## Candidate selection for a required density among crystals of two elements

We require a crystal, from 13 crystals of two elements, whose density is 2.1 g/cm³ (tolerance 0.3 g/cm³). Each candidate is calculated in turn with the unnamed plane-wave code at the PBEsol level. Known values of mean atomic mass for the candidates are as follows.

| candidate | structure | mean atomic mass (u) |
|---|---|---|
| GaNi | CsCl type | 64.21 |
| Si3Ge5 | P1 | 55.93 |
| TiBe2 | cubic Laves | 21.96 |
| NiGe | NiAs type | 65.66 |
| KI | CsCl type | 83.00 |
| VAs | CsCl type | 62.93 |
| RuO2 | rutile | 44.36 |
| Si3Ge | Cm | 39.22 |
| RuSb2 | Pnnm | 114.86 |
| NaCl | rock salt | 29.22 |
| BeCo | CsCl type | 33.97 |
| SiO2 | P4_12_12 | 20.03 |
| GaCo | CsCl type | 64.33 |

Earlier results for crystals of two elements show that those with a higher mean atomic mass mostly have a higher density. This guides the choice of candidates.

The first calculation, for KI, yields 3.6 g/cm³. Being too high, this points towards a lower mean atomic mass. The candidate NiGe, with a mean atomic mass of 65.66 u, gives 8.0 g/cm³. The result for NiGe moved away from the target, contrary to the rule of thumb, so the mean atomic mass is not the only factor at work. Since the value is too high, the search moves to a lower mean atomic mass and takes SiO2 (20.03 u), which yields 2.2 g/cm³. That matches the target of 2.1 g/cm³, so this is the crystal being looked for.